# The effective electron mass of crystals that contain selenium: looking for a target value

Which of 9 crystals that contain selenium has an effective electron mass of 0.16 mₑ, within 0.01 mₑ? To find out, the effective electron mass was calculated for one candidate after another with PBEsol+D3 in SIESTA. Before these calculations, the structures were relaxed using a different method, PBEsol.

The following table shows the minimum direct gap of each candidate, which was obtained in earlier calculations.

| candidate | structure | minimum direct gap (eV) |
|---|---|---|
| MgCdHgSe3 | P3m1 | 0.38 |
| Al2CdSe4 | I-4 | 2.17 |
| Ga2CdSe4 | I-4 | 1.49 |
| Zn6Cd2SeS7 | P3m1 | 1.42 |
| In2CdSe4 | I-4 | 0.95 |
| NaLiAs2Se4 | Cm | 0.59 |
| Zn7Se2S5 | I-4m2 | 2.00 |
| Zn7Se6S | Imm2 | 1.53 |
| Cd7HgSe8 | Cm | 0.50 |

In earlier results for crystals that contain selenium, the minimum direct gap and the effective electron mass mostly rise together, with a larger minimum direct gap going with a larger effective electron mass, and this guided the choice.

The search started with NaLiAs2Se4, giving an effective electron mass of 0.11 mₑ.

As this is too low, a crystal with a larger minimum direct gap was needed, and Zn6Cd2SeS7, at 1.42 eV, gives 0.16 mₑ.

This is within the tolerance, so this crystal is the one that was being looked for.